Finding the biaxial strain in the (001) plane that gives Hf2NiPtSi4 (Pm) its target mean nearest-neighbour distance

The question for Hf2NiPtSi4 (Pm) is at which biaxial strain in the (001) plane its mean nearest-neighbour distance reaches 2.5299 Å, within 0.0010 Å. We are answering it with PET-OMat-S calculations in UPET 0.3.1. We can carry out the calculations at -1.5, -0.75, 0, +0.75 and +1.5 %, and at no other settings.

We started at 0 % and got 2.5168 Å. Our current value is too low, and stretching a crystal usually moves its atoms apart. That tells us which side to search, so the next setting was +1.5 %, giving 2.5305 Å.

That result falls inside the tolerance, which completes the search. Between the runs, the value would hit exactly 2.5299 Å at roughly +1.434 %, going by interpolation.